**Locating a crystal of specified maximum zone-centre phonon frequency without LO shift among elemental crystals**

The 11 elemental crystals considered here are calculated one at a time with LDA in the unnamed code, until one gives a maximum zone-centre phonon frequency without LO shift of 319.08 cm⁻¹ within 10.00 cm⁻¹.

The following table gives, for each candidate, the mean nearest-neighbour distance as found in earlier calculations.

| candidate | structure | mean nearest-neighbour distance (Å) |
|---|---|---|
| Si | diamond | 2.339 |
| Al | P6_3/mmc | 2.819 |
| Si | P6_3/mmc | 2.334 |
| Sn | diamond | 2.803 |
| Ni | P6_3/mmc | 2.419 |
| C | diamond | 1.529 |
| Ti | P6/mmm | 2.637 |
| Ge | diamond | 2.434 |
| Cu | P6_3/mmc | 2.487 |
| Ag | P6_3/mmc | 2.820 |
| Au | P6_3/mmc | 2.845 |

In earlier results for elemental crystals, those with a larger mean nearest-neighbour distance have mostly shown a lower maximum zone-centre phonon frequency without LO shift. The search makes use of this. Starting with Si (diamond), one obtains 512.15 cm⁻¹. The result exceeds the target. The next candidate is therefore Ti, whose mean nearest-neighbour distance is larger at 2.637 Å, and it yields 224.08 cm⁻¹. Linear estimation from the last two results points to a mean nearest-neighbour distance near 2.539 Å. Cu, whose mean nearest-neighbour distance is 2.487 Å, is the closest left, and it gives 274.75 cm⁻¹. The result falls short of the target. The next candidate is therefore Ge, whose mean nearest-neighbour distance is smaller at 2.434 Å, and it yields 289.36 cm⁻¹. With the result below the target, Ni follows, having a mean nearest-neighbour distance of 2.419 Å, which is smaller. Its result is 324.10 cm⁻¹. As the value meets the target of 319.08 cm⁻¹ within the tolerance, the search ends with this crystal.